### Choosing the pressure that gives AlIr (CsCl type) a target density

At which pressure does AlIr (CsCl type) reach a density of 13.970 g/cm³, within 0.030 g/cm³? This is answered with MACE-MPA-0 calculations in MACE. Only the settings 0, 4, 8, 12 and 16 GPa are available for calculation.

Run 1 is at 0 GPa and gives 13.350 g/cm³. The last result was too low. The relevant physical fact is that pressure raises the density. Accordingly, 4 GPa was chosen next. This run gave 13.545 g/cm³. From a straight line through the last two results, the target lies at about 12.7 GPa. The next run is at 12 GPa and gives 13.897 g/cm³. The last step moved toward the target without reaching it. Going further, the run at 16 GPa gives 14.062 g/cm³. The search stops at the neighbouring settings 12 GPa and 16 GPa. The target of 13.970 g/cm³ lies between the two results. Neither of them is within the tolerance. We report 12 GPa as the closest, with 13.897 g/cm³. A straight-line estimate between the two gives about 13.8 GPa.